**Finding the strain along [100] under uniaxial stress that gives In5SbP4 (I-4m2) a target transverse strain**

Using PET-MAD-S 1.6+D3(BJ) in UPET 0.3.1, the strain along [100] under uniaxial stress was adjusted from run to run to bring the transverse strain of In5SbP4 (I-4m2) to 0.6 %, within 0.1 %. The available settings are limited to -2, -1, +1 and +2 %.

At +1 %, the starting point, the result is -0.3 %. The value so far is too low. Since a crystal that is stretched in one direction usually shrinks across it, the next run used -1 %, which gave 0.3 %. The last two runs, joined by a straight line, point to about -2.0 %. Taking the nearest available setting, -2 %, gives 0.6 %. This is within the tolerance of the target, so the search ends here.